The aim is to find the biaxial strain in the (001) plane at which SnPbO2 (P4mm) has a band gap of 0.960 eV, within 0.020 eV. Each run is a rev-vdW-DF2 calculation in VASP. The available settings are 0, +1.2, +2.4 and +3.6 %, and no others can be run.

The first run, at 0 %, gives 0.739 eV. The first run used a setting at one end of the range, and its result was too low. Only settings on one side of it remain. The next run uses +1.2 % and gives 0.861 eV. Drawing a straight line through the last two results puts the target near +2.2 %. The next run is at +2.4 %, the nearest setting available, and gives 0.973 eV. That meets the target within the tolerance, so the search finishes with three runs.

The following table gives each run in sequence, from first to last.

| strain (%) | band gap (eV) |
|---|---|
| 0 | 0.739 |
| 1.2 | 0.861 |
| 2.4 | 0.973 |